At which pressure does the density of NbMoN2 (P-6m2) reach 8.75 g/cm³, within 0.02 g/cm³? Calculations with MACE-MPA-0 in MACE answer this. The settings available for runs are 0, 5, 10, 15 and 20 GPa, and no others.

The search begins with a run at 15 GPa, which gives 8.87 g/cm³. The current value is too high. The next setting follows from physics, because pressure raises the density. We choose 10 GPa. It yields 8.76 g/cm³. This is close enough to the target of 8.75 g/cm³. The search is complete.